## Finding the thickness of a film with (110) faces at which ZnSe (zinc blende) reaches a target mean nearest-neighbour distance

At which thickness of a film with (110) faces does the mean nearest-neighbour distance of ZnSe (zinc blende) reach 2.4405 Å, within 0.0030 Å? This question is answered by calculations with PBE in GPAW. Each run must use one of the following settings: 4.1, 8.1, 12.2 and 16.2 Å.

The first run, at 4.1 Å, gives 2.3956 Å. An extreme setting was tried first. Its result falls short of the target, which leaves settings on one side only. Next: 12.2 Å, with 2.4407 Å. With this value the target of 2.4405 Å is met within the tolerance, and the search is finished.